### Finding a target band gap among films that contain yttrium

The target is a band gap of 3.1 eV, with a tolerance of 0.1 eV. The candidates are 11 films that contain yttrium. The band gap comes from PBE calculations in CP2K, one crystal at a time.

Below is the mean nearest-neighbour distance for every candidate. These values were calculated earlier.

| candidate | crystal structure | film | mean nearest-neighbour distance (Å) |
|---|---|---|---|
| Y3AgAu(100) | – | 8 Å, Ag at the surface | 2.96 |
| YTaO4(010) | P2_1/c | 4.9 Å | 1.93 |
| LaLu2YO6(11-20) | – | 8 Å, Y at the surface | 2.17 |
| SrYAl4Si4(11-20) | – | 8 Å, Y at the surface | 2.60 |
| Y2Si2O7(110) | C2/m | 5.4 Å | 1.75 |
| LaY2Bi3(001) | – | 10 Å, Y at the surface | 3.20 |
| YGe(010) | Cmcm | 10.8 Å | 2.88 |
| YNi2B2C(100) | I4/mmm | 3.5 Å | 1.81 |
| YNbO4(010) | P2/c | 10.8 Å | 1.95 |
| KYC4(010) | C2/m | 3.9 Å | 1.74 |
| YCuO2(11-20) | R-3m | 7.0 Å | 1.92 |

Earlier data on films that contain yttrium link the mean nearest-neighbour distance to the band gap. A larger mean nearest-neighbour distance there mostly means a smaller band gap. This directs the search.

1. The first run is for Y3AgAu(100). Its band gap is 0.0 eV.
2. Below the target. The search turns to YNbO4(010), whose mean nearest-neighbour distance is 1.95 Å, a smaller value. Its result is 3.2 eV.

That is close enough to 3.1 eV. This crystal is the one looked for.